At which biaxial strain in the (0001) plane does the mean nearest-neighbour distance of Co3RuSi3Ge (R3) reach 2.3009 Å, within 0.0010 Å? Calculations with PBEsol in Quantum ESPRESSO are used to find out. Results can be obtained at -3, -2, -1 and 0 %, but not at intermediate settings.

Starting at 0 %, the calculation returns 2.3290 Å. The current result is too high, and stretching a crystal usually moves its atoms apart. This points to −1 % as the next setting. The run there gives 2.3223 Å. The direction was right and the step too short. At −2 %, further on, the value is 2.3116 Å. A straight line through the last two runs reaches the target at about −3.0 %. The nearest available setting is −3 %, which gives 2.3011 Å. This meets the tolerance. The search is complete.